## Search over pressure for the lattice parameter c of Y2GaInS6 (P-6m2)

The aim is the pressure at which Y2GaInS6 (P-6m2) has a lattice parameter c of 15.22 Å, within 0.02 Å. Runs with PET-MAD-S 1.6 in UPET are used to find it. Runs are available only at 0, 1.5, 3, 4.5 and 6 GPa.

The search starts at 0 GPa, which gives 15.32 Å. It is known that pressure usually shortens the lattice parameters. The value so far being too high, 1.5 GPa was chosen next and gave 15.22 Å. This meets the target of 15.22 Å within the tolerance, and the search stops after two runs.